One by one, 9 crystals of three elements can be calculated with PBEsol in Quantum ESPRESSO. The question is which of them has an effective hole mass of 0.241 mₑ, within 0.030 mₑ. From earlier calculations, the band gap of each candidate is already known:

| candidate | structure | band gap (eV) |
|---|---|---|
| Al5In3P8 | P3m1 | 1.123 |
| K4HF3 | Pm-3m | 4.108 |
| Cs2BrCl | P4/mmm | 4.707 |
| Al2AsP | P3m1 | 1.588 |
| VCoSi | half-Heusler | 0.540 |
| YAl2N3 | Cmc2_1 | 2.183 |
| LiAgS | half-Heusler | 0.441 |
| NaAgBr2 | P4/mmm | 0.803 |
| Sr3SbCl3 | Pm-3m | 1.529 |

The search is guided by earlier results for crystals of three elements, in which a larger band gap usually came with a larger effective hole mass. First up is VCoSi, which gives 0.670 mₑ. The result is too high. Aiming lower, we pick a candidate with a smaller band gap, namely LiAgS with 0.441 eV, and obtain 0.252 mₑ. This crystal meets the target, and the search stops here.